# The strain along [001] under uniaxial stress at which TiO2 (rutile) reaches a given mean nearest-neighbour distance

The runs below search for the strain along [001] under uniaxial stress that gives TiO2 (rutile) a mean nearest-neighbour distance of 1.935 Å, allowing 0.001 Å either way. They were done with PET-MAD-S 1.6 in UPET. The data set contains runs for -1.5, -0.75, 0, +0.75 and +1.5 %, and for no other settings.

The first setting tried is 0 %, and the result is 1.947 Å.

At this point the value is too high. The search continues on the side given by the fact that stretching a crystal usually moves its atoms apart, which leads to -1.5 % and a result of 1.935 Å.

Since this falls within the tolerance, the search is complete.